This section searches 16 crystals of three elements for a mean nearest-neighbour distance of 2.409 Å, with a tolerance of 0.030 Å. Each candidate is calculated in turn with PBE+D3(BJ) using GPAW.

Each candidate's mean atomic mass is known in advance and appears in the following table.

```json
[
  {"candidate": "MgIBr (P3m1)", "mean atomic mass (u)": 77},
  {"candidate": "VBiTe4 (P-6m2)", "mean atomic mass (u)": 128},
  {"candidate": "Zn3In2O6 (P3m1)", "mean atomic mass (u)": 47},
  {"candidate": "NbMnS4 (P-6m2)", "mean atomic mass (u)": 46},
  {"candidate": "Ga8Se7S (Cm)", "mean atomic mass (u)": 71},
  {"candidate": "TaNb3S8 (P-6m2)", "mean atomic mass (u)": 60},
  {"candidate": "TaSbCl8 (Cmmm)", "mean atomic mass (u)": 59},
  {"candidate": "V2TeSe3 (P3m1)", "mean atomic mass (u)": 78},
  {"candidate": "Ge5Se7S3 (Cm)", "mean atomic mass (u)": 67},
  {"candidate": "Cu2PI (P3m1)", "mean atomic mass (u)": 71},
  {"candidate": "Al3Sb2As (Imm2)", "mean atomic mass (u)": 67},
  {"candidate": "MgSn3O4 (Amm2)", "mean atomic mass (u)": 56},
  {"candidate": "YNbSe4 (P2/m)", "mean atomic mass (u)": 83},
  {"candidate": "SrHfTe6 (Amm2)", "mean atomic mass (u)": 129},
  {"candidate": "TiSnSe4 (P-3m1)", "mean atomic mass (u)": 80},
  {"candidate": "ZrHfSe4 (C2/m)", "mean atomic mass (u)": 98}
]
```

Earlier results for crystals of three elements show that those with a higher mean atomic mass mostly have a larger mean nearest-neighbour distance. This guides the choice of candidates.

The search starts with TiSnSe4, whose mean nearest-neighbour distance comes out as 2.636 Å.

To bring the value down, the next candidate is TaSbCl8, with a lower mean atomic mass of 59 u. Its result is 2.391 Å.

With this result the search for a crystal matching 2.409 Å is complete.